**Finding the biaxial strain in the (001) plane that gives ZrTi2PtSi4 (Pm) its wanted volume per atom**

This search asks at which biaxial strain in the (001) plane ZrTi2PtSi4 (Pm) reaches a volume per atom of 15.980 Å³, within 0.010 Å³. VASP with r2SCAN supplies the values. Only the settings -0.8, 0, +0.8 and +1.6 % are available for a run, and the search stays within them.

The search begins at 0 %, which gives 16.067 Å³.

At this point the value is too high. The next run uses -0.8 %, because stretching a crystal usually gives it more volume, and it gives 15.979 Å³.

This meets the target of 15.980 Å³ within the tolerance, after two runs in total.

The runs suggest, by interpolation, that exactly 15.980 Å³ lies at about -0.791 %.